## A crystal with a given electron affinity among films that contain germanium

We search 13 films that contain germanium for an electron affinity of 4.4 eV, allowing 0.1 eV. One candidate at a time is calculated with r2SCAN in the unnamed plane-wave code. The structures used here come from an earlier relaxation with PBE.

Table: band gap for each candidate, taken from earlier calculations.

| candidate | crystal structure | film | band gap (eV) |
|---|---|---|---|
| TiGe(0001) | P6_3/mmc | 7.6 Å | 0.352 |
| GeO2(110) | rutile | 6.3 Å | 2.274 |
| K6Au6Ge3Se8S4(010) | – | 10 Å, S at the surface | 1.830 |
| Sc2GeTe3Se(100) | Imm2 | 8.7 Å | 0.653 |
| Si3GeSn2C4(11-20) | P3m1 | 3.4 Å | 1.054 |
| Si2GeSn(11-20) | P3m1 | 8.2 Å, H-capped | 1.531 |
| GeSn(010) | P2_1/m | 8.8 Å, H-capped | 0.829 |
| Ge3Sn(11-20) | R3m | 6.4 Å, H-capped | 1.175 |
| GeSn4C3(11-20) | R3m | 7.5 Å | 0.557 |
| Ge4Sn(100) | C2/m | 12.1 Å, H-capped | 0.606 |
| SiGe(10-10) | R-3m | 4.6 Å, H-capped | 2.264 |
| SiGe2Pb(100) | Pmn2_1 | 8.4 Å | 0.283 |
| GePb3C2(11-20) | P3m1 | 4.0 Å | 0.614 |

Guide for the search: in earlier results for films that contain germanium, a larger band gap mostly came with a smaller electron affinity. Starting with Ge3Sn(11-20), the electron affinity comes out as 3.6 eV. The result is too low. With a smaller band gap of 0.557 eV, GeSn4C3(11-20) is next and gives 4.2 eV. A straight line through the last two results puts the target at a band gap of about 0.351 eV. Of the remaining candidates, TiGe(0001) comes nearest, at 0.352 eV, and gives 4.4 eV. Its value matches the target of 4.4 eV within the tolerance, so this is the crystal we were looking for.